**Finding a target density of states near the Fermi level among films that contain titanium**

This section looks for a density of states near the Fermi level of 1.96 states/eV per atom, within 0.06 states/eV per atom, among 12 films that contain titanium. We compute the density of states near the Fermi level of each candidate separately, with PBE in GPAW.

The table below gives the mean nearest-neighbour distance of every candidate. These values come from earlier calculations.

```
candidate,crystal structure,film,mean nearest-neighbour distance (Å)
ZrTiGe2(11-20),P-6m2,4.0 Å,2.636
Ti2C(001),Fd-3m,4.3 Å,2.094
TiTaNbC3(110),I4mm,4.4 Å,2.146
TiAl(11-20),WC type,8.6 Å,2.742
TiCo2Si3(111),–,"12 Å, Ti at the surface",2.318
TiInAs2(11-20),P3m1,4.2 Å,2.684
TiNiCu(110),I4mm,8.9 Å,2.465
Ti3Sn(001),Cmcm,4.7 Å,2.745
Ti4PdSi(11-20),P-6m2,4.5 Å,2.610
HfTi2N3(010),Immm,6.5 Å,2.111
TiTaSi4(110),F222,8.3 Å,2.520
Ti2O3(0001),R-3c,9.3 Å,1.948
```

In earlier results for films that contain titanium, the mean nearest-neighbour distance and the density of states near the Fermi level mostly rise together. A larger mean nearest-neighbour distance thus points to a higher density of states near the Fermi level. This guides the choice.

1. First comes TiNiCu(110). Its result is 0.63 states/eV per atom.
2. This lies below the target. We therefore try Ti3Sn(001), whose mean nearest-neighbour distance is larger, at 2.745 Å. Its result is 2.00 states/eV per atom.

This meets the target of 1.96 states/eV per atom, so the search ends here.